For GeO2 (rutile), I look for the pressure that brings the lattice parameter a to 4.34 Å, with a tolerance of 0.01 Å. Each run is a PBEsol calculation in VASP. I can only run the calculation at the following settings: 0, 3, 6, 9 and 12 GPa.

A run at 0 GPa comes first, and it yields 4.43 Å.

My result is too high at this point. Since pressure usually shortens the lattice parameters, the next setting should be 3 GPa. It gives 4.40 Å.

If I draw a straight line through the last two results, it meets the target near 9.0 GPa. I run the closest available setting, 9 GPa, and obtain 4.36 Å.

A linear estimate based on the last two runs gives about 12.0 GPa. Since 12 GPa is the nearest setting available, I run it and find 4.34 Å.

The run at 12 GPa gives 4.34 Å and so meets the target. I stop here.

The table below lists all the runs I have just described, in the order in which I made them.

| pressure (GPa) | a (Å) |
|---|---|
| 0 | 4.43 |
| 3 | 4.40 |
| 9 | 4.36 |
| 12 | 4.34 |